This search goes through 11 films with (110) faces to find one with an electron affinity of 3.026 eV, within 0.100 eV. The electron affinity is calculated for one candidate at a time, using HSE06@PBE in GPAW 26.7.0. The crystal structures had been relaxed with PBE before these calculations.

We start from the band gap of the candidates, which earlier calculations have already provided.

| candidate | crystal structure | film | band gap (eV) |
|---|---|---|---|
| Ba2AgSb(110) | Heusler | 11.8 Å | 0.6 |
| SnSeS(110) | Imma | 8.1 Å | 1.4 |
| ZnBeSe2(110) | I-42d | 7.8 Å | 3.6 |
| InP(110) | – | 13 Å, P at the surface | 1.6 |
| LiBO2(110) | I-42d | 7.4 Å | 7.0 |
| Ga2InP3(110) | Cmc2_1 | 11.7 Å | 2.2 |
| BaTe(110) | rock salt | 7.5 Å | 1.6 |
| SnPb2S3(110) | I4/mmm | 11.9 Å | 1.6 |
| CdSiAs2(110) | I-42d | 8.5 Å | 1.5 |
| LaOF(110) | half-Heusler | 8.2 Å | 5.3 |
| Ga5Sb3As2(110) | – | 11 Å, As at the surface | 0.8 |

The choice is guided by a trend seen in earlier results for films with (110) faces: the ones with a larger band gap mostly have a smaller electron affinity.

We start with LiBO2(110), which gives 0.835 eV. Too low, so the next candidate should have a smaller band gap. We take ZnBeSe2(110) (3.6 eV) and get 2.927 eV. This crystal meets the target of 3.026 eV within the tolerance, and the search ends.